**Finding the biaxial strain in the (111) plane that gives KSrHfBiO6 (F-43m) a chosen mean nearest-neighbour distance**

We want to find the biaxial strain in the (111) plane at which KSrHfBiO6 (F-43m) has a mean nearest-neighbour distance of 2.2200 Å, with a tolerance of 0.0020 Å. To do this, we run PET-OMat-S+D3(BJ) calculations in UPET at several settings. Runs were not possible at arbitrary settings. We could use -1.5, -0.75, 0, +0.75 and +1.5 % and no others.

Our first calculation is at 0 %. The result is 2.2366 Å. The result so far is too high. Since stretching a crystal usually moves its atoms apart, the next setting should lie on the side that corrects this, so we ran −0.75 %, which gave 2.2260 Å.

A straight line through the last two runs reaches the target at about −1.17 %. The nearest available setting is −1.5 %, which gives 2.2156 Å. We were not able to reach the target within the tolerance. It lies between the results for −1.5 % and −0.75 %, two neighbouring settings, and no setting exists between them. The best we can report is −1.5 %, with 2.2156 Å. A linear estimate places the target of 2.2200 Å at about −1.18 %.